The aim is to identify which of 12 films with (100) faces has an ionisation energy of 7.547 eV within 0.100 eV. Candidates are calculated one after another with PBEsol in VASP. For each candidate, the mean nearest-neighbour distance obtained in earlier calculations is shown below.

```
candidate	crystal structure	film	mean nearest-neighbour distance (Å)
Zn2CdSeS2(100)	Imm2	5.9 Å	2.35
In2PBr(100)	Pmn2_1	4.1 Å	2.63
HfSiO4(100)	P4/nbm	5.0 Å	1.74
GeTe(100)	rock salt	6.0 Å	2.70
Si2GeC(100)	Pmn2_1	6.8 Å	1.98
In3SbP2(100)	I-4m2	6.5 Å	2.59
GaAlAs2(100)	Pmn2_1	8.0 Å	2.44
SiO2(100)	rutile	10.5 Å	1.74
AlGa4P5(100)	I-4m2	3.9 Å	2.29
Al2BAsP2(100)	Imm2	5.5 Å	2.11
AlGa4N5(100)	I-4	10.6 Å	1.88
Al2Ga3Sb5(100)	Imm2	8.7 Å	2.65
```

In earlier results for films with (100) faces, the ionisation energy is mostly lower when the mean nearest-neighbour distance is larger. The selection of candidates is based on this.

The first candidate is In3SbP2(100), for which an ionisation energy of 4.702 eV is obtained. A smaller mean nearest-neighbour distance is sought in the next candidate because the last result lies below the target. This leads to HfSiO4(100), with 1.74 Å, which gives 7.479 eV. The search ends here, since this crystal reaches the target of 7.547 eV within the tolerance after two runs.